I want the pressure at which Si2GeSn (P3m1) has a lattice parameter c of 6.741 Å, to within 0.005 Å. To find it, I run r2SCAN calculations in the unnamed plane-wave code. For the calculations, I am limited to 0, 1, 2 and 4 GPa.

Starting at 2 GPa, I get 6.688 Å. 0 GPa is the next setting I try, because the value is too low and pressure usually shortens the lattice parameters. It yields 6.741 Å. This satisfies the tolerance, so no further run is needed.